### Finding the pressure that gives Sc2ZrPbO6 (R32) a wanted band gap

The task: find the pressure at which Sc2ZrPbO6 (R32) has a band gap of 2.34 eV, to within 0.02 eV. Each run is a PBEsol calculation in VASP. Only the settings 0, 4, 8, 12 and 16 GPa are available for runs.

The first run, at 8 GPa, gives 2.19 eV. The result lies below the target. A second run at 4 GPa shows which way to go: it gives 2.26 eV. A straight line through the last two runs reaches the target at about -0.6 GPa. The nearest available setting is 0 GPa, which gives 2.33 eV. The result is within the tolerance, so no more runs are needed. The search took three runs.

Here are all the runs from this text, in the order they were carried out.

| pressure (GPa) | band gap (eV) |
|---|---|
| 8 | 2.19 |
| 4 | 2.26 |
| 0 | 2.33 |